The aim was to find the biaxial strain in the (100) plane that brings the minimum direct gap of VPb2SbO6 (Amm2) to 1.507 eV, within 0.008 eV. I calculated it with LDA in VASP. The crystal structures come from an earlier relaxation with PBE. I can only run the calculation at the following settings: 0, +0.75, +1.5 and +2.25 %.

The first run, at 0 %, gives 1.482 eV. At the extreme setting used first, the result was too low. I therefore turned to the remaining side and ran +0.75 %, which gives 1.523 eV. Between the adjacent settings 0 % and +0.75 %, the results bracket 1.507 eV, but both miss it by more than the tolerance. The closest is +0.75 %, which gives 1.523 eV. Interpolating linearly, I would expect 1.507 eV at about +0.46 %.